## Required biaxial strain in the (001) plane for a given band gap of NaMgF3 (Pnma)

I want to know at what biaxial strain in the (001) plane the band gap of NaMgF3 (Pnma) comes to 6.728 eV, within 0.010 eV, and I determine this from PBEsol calculations run in the unnamed plane-wave code. I can run the calculation at 0, +0.75, +1.5 and +2.25 % and at no other setting.

At 0 % the result is 6.863 eV. The first run was at the end of the setting range, and its value was too high. With only one direction left, I moved to +0.75 %, which gave 6.797 eV. The straight line through the last two results meets the target at about +1.53 %. At +1.5 %, the closest setting, the result is 6.727 eV. This is close enough to the target of 6.728 eV, and the search ends after three runs.

The complete run log, in order of execution, is as follows.

| strain (%) | band gap (eV) |
|---|---|
| 0 | 6.863 |
| 0.75 | 6.797 |
| 1.5 | 6.727 |